The task for NaLiTaNbO6 (C2) is to find the biaxial strain in the (100) plane that brings its volume per atom to 13.457 Å³, within 0.040 Å³, using SevenNet-l3i5 calculations in SevenNet. Runs can be done at -2, -1, 0, +1 and +2 % only.

At +1 %, the first calculation returns 13.747 Å³. With the value too high and the fact that stretching a crystal usually gives it more volume, 0 % is the next setting to run. It yields 13.536 Å³. That step went the right way but not far enough, so the next run goes further, to -1 %. It gives 13.338 Å³. Neither -1 % nor 0 % comes within tolerance of the target, although the two neighbours bracket 13.457 Å³. Of the two, 0 % is closer, at 13.536 Å³. By linear interpolation the target would sit at about -0.4 %.